**Tuning the energy above the undeformed crystal of GaAs (zinc blende) through the biaxial strain in the plane normal to [111]**

The aim of this part of the work was to locate the biaxial strain in the plane normal to [111] for which the energy above the undeformed crystal of GaAs (zinc blende) equals 1.9 meV/atom within a tolerance of 0.5 meV/atom. The calculations were carried out with r2SCAN in the unnamed plane-wave code. Since runs are possible only at -2.5, -2.08, -1.67, -1.25, -0.83 and -0.42 %, the answer is restricted to these values.

The search started from -1.67 %, which gives a value of 7.1 meV/atom. It is known that the energy rises as the crystal is deformed further. As the current result was too high, this pointed to -0.42 % as the next setting, and the run there gave 0.4 meV/atom. Because the values at -1.67 % and -0.42 % lie on either side of the target, the following run was placed at -0.83 %, in between, and gives 1.7 meV/atom. This is close enough to the target of 1.9 meV/atom to fall within the tolerance, which ended the search.